Among 16 crystals that contain tin, the task is to find one with an elastic constant C11 of 75 GPa, within 8 GPa. The elastic constant C11 is calculated with SevenNet-0 in SevenNet, one candidate at a time. For each candidate, the mean nearest-neighbour distance has been calculated before. These values are collected in the table below.

| candidate | mean nearest-neighbour distance (Å) |
|---|---|
| Zn4SiSnO8 (I-4) | 1.8563 |
| VMn2Sn (Heusler) | 2.6114 |
| Si4GeSnC4 (R3m) | 1.9704 |
| Ca2SnPbO6 (P4/mmm) | 2.2181 |
| InAuPdSn (P3m1) | 2.7700 |
| ZrSiGeSnO8 (I-4m2) | 1.7793 |
| PrLuSn6 (P4/mmm) | 3.3033 |
| CdSnO3 (R3c) | 2.1144 |
| PdRuSn8 (I-4c2) | 2.7935 |
| Si7Sn (P-4m2) | 2.3918 |
| Si3GeSn2C4 (P3m1) | 2.0575 |
| Ba2TaSnO6 (P4/mmm) | 2.2348 |
| LiInSn2O6 (R3) | 2.0778 |
| SnPb3Te4 (P4/mmm) | 3.2435 |
| CoAu5Sn6 (P-3m1) | 2.7782 |
| Mg6ZnSn (P4/mmm) | 3.0603 |

In earlier results for crystals that contain tin, the mean nearest-neighbour distance and the elastic constant C11 mostly move in opposite directions, so that a larger mean nearest-neighbour distance tends to mean a lower elastic constant C11. The candidates are picked with this in mind.

The first candidate is Si3GeSn2C4, and its elastic constant C11 comes out at 204 GPa. That is too high. A candidate with a larger mean nearest-neighbour distance is needed, so PdRuSn8 (2.7935 Å) comes next and gives 80 GPa. This crystal meets the requirement, and the search ends here.